Which of 13 crystals of space group R3m that contain sulfur has a maximum zone-centre phonon frequency without LO shift of 265.4 cm⁻¹, within 8.0 cm⁻¹? We answer this by calculating the maximum zone-centre phonon frequency without LO shift of one candidate after another with PBEsol in VASP 6.6.1. The following table lists the bulk modulus of the candidates, taken from earlier calculations.

| candidate | bulk modulus (GPa) |
|---|---|
| BeCd3SeS3 | 65.7 |
| Hg5TeSeS3 | 52.7 |
| MgHg3Se2S2 | 53.9 |
| MgZnCd2S4 | 63.2 |
| Zn3Cd2Se2S3 | 65.2 |
| Cd5Te2SeS2 | 48.9 |
| MgPbSeS | 63.1 |
| Zn3BeSeS3 | 79.1 |
| Cd5TeS4 | 55.9 |
| Zn2HgS3 | 69.9 |
| Zn2Cd2TeS3 | 59.0 |
| Cd4Te2SeS | 47.2 |
| Zn2TeS | 59.9 |

Among crystals of space group R3m that contain sulfur, a higher bulk modulus mostly goes with a higher maximum zone-centre phonon frequency without LO shift, according to earlier results. The search uses this trend.

The calculation begins with Zn3BeSeS3 and yields 591.1 cm⁻¹.

This is above the target, so a crystal with a lower bulk modulus is next: Cd5Te2SeS2, with 48.9 GPa. It gives 279.4 cm⁻¹.

Linear estimation from the last two results points to a bulk modulus of about 47.5 GPa. We take Cd4Te2SeS, whose bulk modulus of 47.2 GPa is the closest available, and obtain 265.1 cm⁻¹.

The search is thus complete after three runs, with this crystal as the result.